## Screening crystals that contain aluminium for a given formation energy

Using PBEsol in GPAW, we calculate the formation energy of 15 crystals that contain aluminium one by one until a value of −2.062 eV/atom, within 0.080 eV/atom, is found. Earlier calculations provide the mean nearest-neighbour distance of each candidate, listed as follows.

| candidate | structure | mean nearest-neighbour distance (Å) |
|---|---|---|
| La2AlPt3 | R-3m | 2.801 |
| YAlN2 | P3m1 | 1.993 |
| AlGa3Ru2 | C2 | 2.561 |
| TiAlIrRu | F-43m | 2.616 |
| Ti2Al4W3 | C222 | 2.660 |
| AlCu3 | P4/mmm | 2.556 |
| AlPd2Ge | C222 | 2.540 |
| MgAl4PbO8 | F-43m | 1.976 |
| NbAl5Rh4 | P4/mmm | 2.600 |
| TiAl8Co4 | I4/mmm | 2.484 |
| AlInS2 | Pmn2_1 | 2.357 |
| BaAl2PbO6 | P4/mmm | 2.050 |
| AlBiO3 | R-3 | 1.943 |
| Al2GaInSb3As | Pm | 2.589 |
| Al6SbAs5 | P3m1 | 2.474 |

Among crystals that contain aluminium, a larger mean nearest-neighbour distance mostly goes with a higher formation energy, according to earlier results. The search uses this trend.

As the first candidate, AlGa3Ru2 has a formation energy of −0.512 eV/atom. Being above the target, the result calls for a smaller mean nearest-neighbour distance. The next candidate, YAlN2 at 1.993 Å, gives −1.311 eV/atom. To lower the result, we select AlBiO3, with a smaller mean nearest-neighbour distance of 1.943 Å. Its value is −2.108 eV/atom. With a result matching −2.062 eV/atom, this crystal is the one sought, identified after three runs.